## Target density of GeO2 (rutile): scan over strain along [110] under uniaxial stress

We searched for the strain along [110] under uniaxial stress that brought the density of GeO2 (rutile) to 5.97 g/cm³, within 0.01 g/cm³, using PBE calculations in VASP. Only the settings -0.75, 0, +0.75 and +1.5 % were accessible to the calculations.

Starting at 0 %, the calculation returned 5.94 g/cm³. The value at that point was too low. Since stretching a crystal usually lowers its density, the next run used -0.75 %, which gave 5.97 g/cm³. That met the target: at -0.75 %, the result was 5.97 g/cm³, after two runs in total.